The density of states near the Fermi level of CoNiAs2 (Pmma) should come to 0.63 states/eV per atom, within 0.01 states/eV per atom. The question is which share of As replaced by P achieves this. Runs with PBE in FLEUR are used to find out. The structures used here come from an earlier relaxation with PBEsol. The search is limited to 0, 25, 50, 75 and 100 %. Runs cannot be made at any other setting.

The first run is at 100 %. It gives 0.54 states/eV per atom.

Run one sat at the edge of the available settings. It came out too low. The remaining candidates all lie on one side. Next is 50 %. Its value is 0.58 states/eV per atom.

Right direction, too small a step. The search continues at 25 %. It gives 0.61 states/eV per atom.

A straight line through the last two runs reaches the target at about 8 %. The nearest available setting is 0 %. It gives 0.63 states/eV per atom.

The result meets the target of 0.63 states/eV per atom within the tolerance. The search stops after four runs.

The following table gathers every run from the text. Each appears in the order it was made.

\begin{tabular}{lr}
\hline
share replaced (\%) & DOS within 0.4 eV of the Fermi level (states/eV per atom) \\
\hline
100 & 0.54 \\
50 & 0.58 \\
25 & 0.61 \\
0 & 0.63 \\
\hline
\end{tabular}